This entry records a search among 11 crystals that contain tantalum for one with a density of states near the Fermi level of 0.48 states/eV per atom, to within 0.02 states/eV per atom. Candidates are calculated one after another using rev-vdW-DF2 in VASP. The geometries were not relaxed in these calculations but taken from an earlier relaxation with PBE. As a guide, the mean atomic mass of each candidate is tabulated below.

```json
[
  {"candidate": "TaAl3 (I4/mmm)", "mean atomic mass (u)": 65},
  {"candidate": "TaNiSi2 (Pmn2_1)", "mean atomic mass (u)": 74},
  {"candidate": "ZrTaCN (P3m1)", "mean atomic mass (u)": 75},
  {"candidate": "TiTa2C3 (P-3m1)", "mean atomic mass (u)": 74},
  {"candidate": "Zr3Ta3Ga4 (Amm2)", "mean atomic mass (u)": 110},
  {"candidate": "Zr3Ta3Sn4 (Amm2)", "mean atomic mass (u)": 129},
  {"candidate": "Ta2NbVN4 (P3m1)", "mean atomic mass (u)": 70},
  {"candidate": "Zr3Ta3Pb4 (Amm2)", "mean atomic mass (u)": 165},
  {"candidate": "Ta2Nb3C5 (R-3m)", "mean atomic mass (u)": 70},
  {"candidate": "Zr3Ta3In4 (Amm2)", "mean atomic mass (u)": 128},
  {"candidate": "HfTa2VSi4 (Pmm2)", "mean atomic mass (u)": 88}
]
```

The choice is guided by a trend seen in earlier results for crystals that contain tantalum: where the mean atomic mass is higher, the density of states near the Fermi level is mostly higher as well.

1. Starting with TaAl3, the result was 0.16 states/eV per atom.
2. As the value is too low, the search moved to a higher mean atomic mass, choosing Zr3Ta3In4 (128 u). The calculation gave 0.81 states/eV per atom.
3. The straight line through the two latest results met the target at a mean atomic mass of about 96 u, and HfTa2VSi4, at 88 u, was the nearest candidate left. It gave 0.48 states/eV per atom.

The result matches the target of 0.48 states/eV per atom, so this is the crystal that was looked for. The search took three runs.